Finding a crystal of a chosen minimum direct gap among crystals that contain selenium

A search is made among 10 crystals that contain selenium for a minimum direct gap of 1.13 eV, within 0.04 eV. One candidate at a time is calculated, with HSEsol in VASP 6.6.1. A separate PBE+D3(BJ) relaxation preceded these calculations.

Known in advance for all candidates is the mean atomic mass, given in the following table.

| candidate | structure | mean atomic mass (u) |
|---|---|---|
| W2TeSe3 | Pmc2_1 | 122.0 |
| Sn4SeS7 | Pm | 64.9 |
| Sn2SeS3 | P3m1 | 68.8 |
| TiPtSe2S2 | Pm | 77.5 |
| WMoSe2S2 | P-6m2 | 83.6 |
| Cu2WSe2S2 | Fmm2 | 76.1 |
| BiSbTeSe2 | R3m | 123.3 |
| GeSn2Se6 | P-31m | 87.1 |
| WMoSe2S2 | P3m1 | 83.6 |
| HfPtSe3S | Cm | 107.1 |

Earlier results for crystals that contain selenium show that those with a higher mean atomic mass mostly have a smaller minimum direct gap. This was used to guide the choice.

For WMoSe2S2 (P-6m2), taken first, the minimum direct gap is 1.68 eV.

Too high. Next comes HfPtSe3S (Cm), whose mean atomic mass is higher (107.1 u). Result: 1.51 eV.

The result is too high, so a crystal with a higher mean atomic mass is taken next: BiSbTeSe2, with 123.3 u. It gives 0.64 eV.

Below target, so the next candidate has a lower mean atomic mass: W2TeSe3 at 122.0 u, giving 1.49 eV.

Result of the search: no match. The mean atomic mass of the wanted crystal is bounded by the results so far and by the search rule to the range from 122.0 u to 123.3 u. The untried candidates include no crystal in this range. The closest value, 1.49 eV, was obtained for W2TeSe3.